Selection by band gap among crystals of space group R-3m

Calculations with HSE06 in the unnamed code are used to identify, among 13 crystals of space group R-3m, a crystal with a band gap of 5.3 eV, within 0.1 eV. Candidates are taken one at a time. Structural relaxation preceded these calculations and was performed with PBEsol. For each candidate, the mean atomic mass is known in advance. The values are:

```
candidate    mean atomic mass (u)
Pb6As3P                     149.9
BaSrMn2F12                   35.2
Ga2HgSe2                     99.6
Ca6As3P                      49.6
LiGdSe2                      80.5
ZrSn3S8                      58.7
Mg8TeSe4S3                   45.9
Ga3AlN4                      36.5
YSc2In2N5                    47.8
Cs4MoPbCl12                  70.0
Al2HgSe2                     82.5
YAuS2                        87.5
Pb2SeS                      131.4
```

In selecting candidates, use was made of the observation that crystals of space group R-3m with a higher mean atomic mass mostly have a smaller band gap, according to earlier results. The search begins with YAuS2, which gives 2.8 eV. To raise the result, a candidate with a lower mean atomic mass is selected: BaSrMn2F12 (35.2 u), giving 5.2 eV. This crystal is therefore the one sought.